The aim is to find the biaxial strain in the (100) plane at which HfPtTe2Se2 (Pm) has a density of states near the Fermi level of 0.34 states/eV per atom (tolerance 0.01 states/eV per atom). Calculations were run with PBE+D3(BJ) in VASP. The available settings are limited to -4.5, -3, -1.5 and 0 %.

The search begins at -3 %, which yields 0.30 states/eV per atom. As the result falls short of the target and one run cannot indicate the way to go, a further calculation is done at 0 %, with a result of 0.25 states/eV per atom.

The last two runs, joined by a straight line, point to about -5.4 %. Taking the nearest available setting, -4.5 %, gives 0.34 states/eV per atom. This is within the tolerance of the target, so the search ends here.